**Looking for the right minimum direct gap among crystals of three elements**

We are looking for a crystal with a minimum direct gap of 1.3 eV, within 0.1 eV, among 12 crystals of three elements. The minimum direct gap of each candidate is calculated with HSE06@PBE in GPAW 26.7.0, one by one. The atomic positions and cell shapes come from an earlier relaxation with rev-vdW-DF2.

The table below gives the mean atomic mass, which is known for all candidates:

| candidate | mean atomic mass (u) |
|---|---|
| W4SeS7 (P3m1) | 86.6 |
| CdSn3O4 (P4mm) | 66.6 |
| SiSn2S4 (P2_1/c) | 56.2 |
| CdSnF4 (R-3m) | 51.2 |
| W2SeS3 (Cm) | 90.5 |
| BaSn3O4 (Cm) | 69.7 |
| WMoTe4 (Pmmn) | 131.7 |
| MgGeF4 (Pmn2_1) | 28.8 |
| WTeS (R3m) | 114.5 |
| CaSnCl4 (P4/nmm) | 50.1 |
| SnPbO2 (Cmc2_1) | 89.5 |
| AlGa2N3 (Cmcm) | 34.7 |

Past results for crystals of three elements point the way, since a higher mean atomic mass in these crystals has mostly come with a smaller minimum direct gap.

CdSnF4 goes first, and its minimum direct gap comes out at 4.7 eV. The result is above the target, so we turn to a crystal with a higher mean atomic mass, namely WMoTe4 (131.7 u), which gives 1.3 eV. That settles it: this crystal is the one we were after.